## Finding the pressure that gives Co4Ni5Cu3 (Pmm2) the wanted maximum atomic spin moment

At what pressure does the maximum atomic spin moment of Co4Ni5Cu3 (Pmm2) come to 2.001 μB, within 0.004 μB? This is settled by calculations with VASP using r2SCAN. It should be kept in mind that the available settings are limited to 0, 5, 10, 15 and 20 GPa.

At 15 GPa, the initial calculation yields 1.948 μB. The first value undershoots, and to learn which way to proceed a run at 20 GPa is added, which gives 1.924 μB. On a linear estimate the target lies at about 4.0 GPa, and at 5 GPa, the nearest setting available, one obtains 1.990 μB. The last step did not go far enough, so the search advances to 0 GPa, obtaining 2.010 μB. No available setting satisfies the target of 2.001 μB. The results for the adjacent settings 0 GPa and 5 GPa lie on either side of it without coming within the tolerance, and the nearer of them, 0 GPa, gives 2.010 μB. Interpolating linearly between the two suggests that the target would be reached at about 2.2 GPa.